Which of 15 crystals of two elements has a phonon-limited resistivity at 300 K of 21 μΩ cm, within 1 μΩ cm? The phonon-limited resistivity at 300 K is calculated for one candidate at a time, with PBEsol in the unnamed code.

For each candidate, the Drude plasma energy is already known from earlier calculations. The values are:

\begin{tabular}{lrr}
\hline
candidate & structure & Drude plasma energy (eV) \\
\hline
TaAu & P4/mmm & 6.885 \\
Au2Sn & I4/mmm & 7.289 \\
TaIr & P4/mmm & 7.668 \\
Zr2N & Pnnm & 4.009 \\
TiN & NiAs type & 4.607 \\
PtRh3 & Cu3Au type & 9.399 \\
AgPd & R-3m & 6.457 \\
TaPd & P4/nmm & 4.934 \\
Ti2N & rutile & 3.945 \\
Hf2N & Pnnm & 3.950 \\
TaRh & P4/mmm & 7.494 \\
TaPt & P4/nmm & 5.125 \\
InAg5 & P-62m & 7.615 \\
Ta3Nb & Fm-3m & 9.040 \\
PdPt & R-3m & 7.755 \\
\hline
\end{tabular}

Known trend for crystals of two elements: as Drude plasma energy rises, phonon-limited resistivity at 300 K mostly falls. The choice of candidates follows this.

First: AgPd. Result: 3 μΩ cm.

The value is too low, so the search moves to a lower Drude plasma energy. Ti2N has 3.945 eV, and its result is 21 μΩ cm.

This crystal fits. The search is complete after two runs.